## Finding a crystal with a wanted defect formation energy among point defects in crystals that contain hafnium

Using MACE 0.3.16 with MACE-MPA-0, the defect formation energy is calculated for one candidate at a time, to find which of 14 point defects in crystals that contain hafnium has a value of 5.77 eV, within 0.50 eV.

The outward shift of the neighbours of each candidate is already known from earlier calculations and is listed in the table below.

| candidate | crystal structure | defect | mean outward shift of neighbours (Å) |
|---|---|---|---|
| HfSeS | – | Se vacancy, sheet, cell of 35 atoms | 0.349 |
| Hf3Te3Se2S | – | Se-on-Te antisite (site 3 of 3), sheet, cell of 27 atoms | −0.043 |
| HfPd3 | P6_3/mmc | Pd-on-Hf antisite (site 2 of 2), cell of 32 atoms | −0.002 |
| HfPtSi2 | Pmn2_1 | Pt vacancy, cell of 31 atoms | −0.053 |
| Hf2GeSnO8 | Immm | O vacancy (next to 1 Ge, 1 Hf and 1 Sn), cell of 35 atoms | 0.131 |
| Zr3HfO8 | P-4m2 | O vacancy (site 2 of 4), cell of 47 atoms | 0.165 |
| HfNi4As2 | P4_2/mnm | Hf-on-Ni antisite, cell of 28 atoms | 0.080 |
| HfCr2 | P6_3/mmc | Hf vacancy, cell of 35 atoms | 0.004 |
| Hf4TiCN4 | R3m | N vacancy (site 1 of 4), cell of 29 atoms | 0.074 |
| ZrHf3O8 | Amm2 | Hf vacancy (site 1 of 2), cell of 23 atoms | 0.326 |
| ZrHf2NbO8 | Amm2 | Hf vacancy, cell of 23 atoms | 0.328 |
| Hf2InC | P6_3/mmc | C vacancy, cell of 31 atoms | 0.037 |
| Hf3W3C5 | Cm | C vacancy (site 2 of 3), cell of 32 atoms | 0.051 |
| HfNbCN | R3m | Hf-on-Nb antisite, cell of 28 atoms | −0.004 |

Earlier results for point defects in crystals that contain hafnium show that those with a larger outward shift of the neighbours mostly also have a higher defect formation energy. This was used to guide the choice of candidates.

The first candidate is the C vacancy in Hf2InC, and its defect formation energy comes out as 3.22 eV.

This is too low, so the next candidate has a larger outward shift of the neighbours: the O vacancy in Hf2GeSnO8, with 0.131 Å. It gives 4.21 eV.

The last two results give a straight line. The target lies at an outward shift of the neighbours of about 0.279 Å. Of the candidates left, the Hf vacancy in ZrHf3O8 is closest (0.326 Å). It gives 16.28 eV.

A linear estimate points to an outward shift of the neighbours of about 0.156 Å. Among the remaining crystals, the O vacancy in Zr3HfO8 is closest (0.165 Å). For it, 4.82 eV is found.

Since no untried candidate has an outward shift of the neighbours between 0.165 Å and 0.326 Å, which is where the results and the search rule place the wanted crystal, the search ends without a result. The O vacancy in Zr3HfO8 came closest, with 4.82 eV.